For La2WO6 (P2_12_12_1), we search for the strain along [010] under uniaxial stress that gives a density of 6.866 g/cm³, within 0.004 g/cm³, using r2SCAN as implemented in VASP. We compute this quantity only at -1, 0, +1 and +2 %.

At +1 %, the calculation yields 6.891 g/cm³. Because stretching a crystal usually lowers its density and the present value is too high, we choose +2 % as the next setting. It gives 6.864 g/cm³. With this value inside the tolerance around the target of 6.866 g/cm³, the search concludes.